### Finding the share of Ge replaced by Hf at which Si3Ge3N8 (Imm2) reaches a target formation energy

Here is how I found the share of Ge replaced by Hf at which Si3Ge3N8 (Imm2) has a formation energy of -0.62 eV/atom, to within 0.03 eV/atom. All runs were done with PBEsol in Quantum ESPRESSO 7.5. Runs are possible only at 0, 33.3, 66.7 and 100 %, so that is the set of settings to choose from.

The first setting was 33.3 %, with a result of -0.75 eV/atom. This was below the target, but with only one run I could not tell which direction to take, so I tried 0 % next and got -0.63 eV/atom. Since this lies within the tolerance, the search was complete after two runs.